Biaxial strain in the (100) plane as a means to set the mean nearest-neighbour distance of Zr4Nb2CN5 (Pm)

We determine, with SevenNet-l3i5 in SevenNet, the biaxial strain in the (100) plane at which Zr4Nb2CN5 (Pm) attains a mean nearest-neighbour distance of 2.2648 Å to within 0.0020 Å. Calculations are available only at -2, -1, 0, +1 and +2 %.

Starting at 0 % gives 2.2532 Å. Because stretching a crystal usually moves its atoms apart, a value that is too low points to +2 %. It gives 2.2689 Å. Since the results at 0 % and +2 % enclose the target, we calculate at +1 % and obtain 2.2583 Å. The search ends without a match. The target of 2.2648 Å falls between the results for +1 % and +2 %, adjacent settings, yet neither is within tolerance. The nearest is +2 % (2.2689 Å). Interpolating linearly, the target would be reached at about +1.6 %.